Objective: a maximum zone-centre phonon frequency without LO shift of 195.0 cm⁻¹ ± 2.0 cm⁻¹ among 9 crystals with the Heusler structure that contain antimony. Method: PBEsol in Quantum ESPRESSO, one candidate per run. Starting point: volume per atom per candidate, from earlier calculations.

| candidate | volume per atom (Å³) |
|---|---|
| FeNi2Sb | 12.99 |
| MnNi2Sb | 13.29 |
| MgNi2Sb | 14.18 |
| MnPt2Sb | 16.47 |
| Ca2AgSb | 25.62 |
| Ba2AgSb | 34.19 |
| NaAg2Sb | 19.99 |
| Mg2AgSb | 20.88 |
| NaAu2Sb | 19.76 |

Guiding rule, from earlier results for crystals with the Heusler structure that contain antimony: the volume per atom and the maximum zone-centre phonon frequency without LO shift mostly move in opposite directions, so a larger volume per atom points to a lower maximum zone-centre phonon frequency without LO shift.

First candidate: MgNi2Sb. Calculated maximum zone-centre phonon frequency without LO shift: 282.1 cm⁻¹. Since the result is above target, Ca2AgSb is chosen for its larger volume per atom of 25.62 Å³. It gives 174.8 cm⁻¹. Too low. Moving to a smaller volume per atom, Mg2AgSb (20.88 Å³) is calculated and yields 195.9 cm⁻¹. That matches the target of 195.0 cm⁻¹, so this crystal is the one sought. The search is complete after three runs.